To find the biaxial strain in the (010) plane that brings the density of MnCoNiPd (Pmm2) to 9.10 g/cm³ (tolerance 0.01 g/cm³), we ran a series of PBE calculations in SIESTA 5.4.2. Within this study, runs can be made at -1, 0, +1 and +2 % and at no other setting.

Our initial setting of 0 % gives 9.04 g/cm³. At this stage the result was too low. It is known that stretching a crystal usually lowers its density, so −1 % was chosen next, giving 9.10 g/cm³. The result agrees with the target of 9.10 g/cm³ within the tolerance, so the search stopped here.